Among 13 crystals of three elements, one was sought whose band gap came to 2.268 eV, to within 0.200 eV. The candidates were calculated one by one with HSE06+D3(BJ), using VASP. Before these calculations, the structures had been relaxed with a different method, PBE.

Already known for all candidates was the mean atomic mass, as shown in the following table.

```
candidate         mean atomic mass (u)
LaBO3 (P2_1/m)                   39.54
Si5GeN8 (Pm)                     23.22
Ga2InP3 (P6_3mc)                 57.86
SiGeO4 (F-43m)                   27.45
Al2PN (P3m1)                     24.74
In3Sb2As (P3m1)                 110.48
ZnGeN2 (Pna2_1)                  41.51
Hg2GeSe4 (I-4)                  112.81
Ag2BrCl (P4/mmm)                 82.77
AlInS3 (R3c)                     47.60
In2SbP (P-4m2)                   95.59
Zn2CdSe3 (P3m1)                  80.01
Al4AsP3 (R3m)                    34.47
```

Earlier results for crystals of three elements had shown that those with a higher mean atomic mass mostly had a smaller band gap, and this guided the choice.

The search began with In3Sb2As, which gave 0.000 eV. As the value was below the target, Zn2CdSe3 was calculated next, having a lower mean atomic mass, 80.01 u. It gave 1.750 eV. The value lay below the target. The next candidate therefore had a lower mean atomic mass: AlInS3, with 47.60 u, which gave 2.401 eV. The crystal examined last was accordingly the one being looked for.